## Finding the thickness of a hydrogen-capped film with (11-20) faces that gives SiGe (P-3m1) a target ionisation energy

The question is at which thickness of a hydrogen-capped film with (11-20) faces the ionisation energy of SiGe (P-3m1) reaches 4.6 eV, within 0.1 eV. I approached it with PBE calculations in CP2K 2026.2. No settings other than 4, 5.9, 7.9 and 9.9 Å can be used for the runs.

At 4 Å, the calculation gives 5.5 eV.

Since the starting point was an extreme setting and the result was too high, the search can only move in one direction. The next candidate is 7.9 Å, and it yields 4.8 eV.

Going further in the same direction, at 9.9 Å, the result was 4.6 eV.

The result is within the tolerance, which ends the search after three runs.